## Identifying a crystal with a specified band gap among crystals that contain sulfur

The aim was to find which of 12 crystals that contain sulfur has a band gap of 3.3 eV, within 0.1 eV. Candidates were calculated one after another using r2SCAN in VASP. For all candidates, the mean atomic mass is known in advance, as listed below.

| candidate | structure | mean atomic mass (u) |
|---|---|---|
| Hf3TiS4 | Fmm2 | 89 |
| Al2TeSeS | Cc | 59 |
| ZrSO | half-Heusler | 46 |
| ScTaPb2S6 | Fm-3m | 83 |
| Mg6Se5S | Cm | 48 |
| Ge2Bi2S5 | Cm | 80 |
| LiMoS2 | R-3m | 42 |
| Li2SO4 | P2_1/c | 16 |
| LuAsS4 | I4_1/amd | 63 |
| HgGe4S5 | I4/mmm | 65 |
| KNaH2SeS | Pm | 29 |
| Sn4Se3S | Pm-3m | 93 |

For crystals that contain sulfur, earlier results indicate that the band gap is mostly smaller where the mean atomic mass is higher. The choice of candidates follows this trend. We started with Hf3TiS4, which gave 0.0 eV. The last result fell short of the target. We therefore moved to a lower mean atomic mass and calculated ZrSO (46 u), obtaining 1.5 eV. To raise the result, the next candidate needed a lower mean atomic mass. KNaH2SeS, with 29 u, gave 3.2 eV. It is therefore the crystal that was looked for. The search required three runs.